### Adjusting biaxial strain in the (100) plane to set the density of Hf3SiO8 (Immm)

The aim was a density of 8.64 g/cm³ for Hf3SiO8 (Immm), with a tolerance of 0.01 g/cm³, reached by varying the biaxial strain in the (100) plane. All runs were done in VASP 6.6.1 at the r2SCAN level. Runs were available for -2.25, -1.5, -0.75 and 0 %, and only for these.

The first run, at 0 %, gave 8.55 g/cm³. The value so far was too low. Because stretching a crystal usually lowers its density, the next run used -0.75 %, which gave 8.64 g/cm³. With this the target of 8.64 g/cm³ was met within the tolerance, and the search stopped.